Among 15 crystals of space group Cm, the task is to find one with a minimum direct gap of 1.10 eV, within 0.10 eV. The minimum direct gap is calculated with AM05 in SIESTA, one candidate at a time. The following table gives the formation energy of the candidates, based on earlier calculations.

| candidate | formation energy (eV/atom) |
|---|---|
| Sc2AlInN4 | -1.33 |
| MgZrS3 | -1.40 |
| Zn2CdHgS4 | -0.56 |
| Al6GaAs6P | -0.42 |
| Ca4IBr7 | -2.11 |
| AlGa2Sb3 | -0.12 |
| HfGeSn2O8 | -1.93 |
| Al6GaAs6N | -0.43 |
| In5AsP4 | -0.22 |
| Si5Ge7 | 0.02 |
| HfSi2GeO8 | -2.44 |
| MgZnO2 | -2.01 |
| Mg4IBr7 | -1.46 |
| Al2In3BN6 | -0.49 |
| Zr2HfGeO8 | -2.94 |

Earlier results for crystals of space group Cm show that those with a higher formation energy mostly have a smaller minimum direct gap. This guides the choice of candidates.

A first calculation for Si5Ge7 gives a minimum direct gap of 0.41 eV.

Since the value is too low, the next choice is Al2In3BN6, with a lower formation energy of -0.49 eV/atom. The result is 1.10 eV.

That value is close enough to 1.10 eV, so this crystal is the one sought, found after two runs.